For NiAuSn2 (P-6m2), the task is to tune the biaxial strain in the (0001) plane until the density is 10.724 g/cm³, within 0.020 g/cm³. Each setting is calculated with AM05 in SIESTA 5.4.2. Only the settings -3.6, -2.4, -1.2 and 0 % are available for runs.

The search begins at 0 %, with a result of 10.489 g/cm³. Our current value was too low. Physics helps here: stretching a crystal usually lowers its density. That fixes the side of the next setting, -1.2 %, and the run there gave 10.605 g/cm³.

From a linear estimate through the last two points, the target lies near -2.4 %. We ran the closest available setting, -2.4 %, and obtained 10.724 g/cm³. This lies close enough to the target value of 10.724 g/cm³, so no further runs are needed.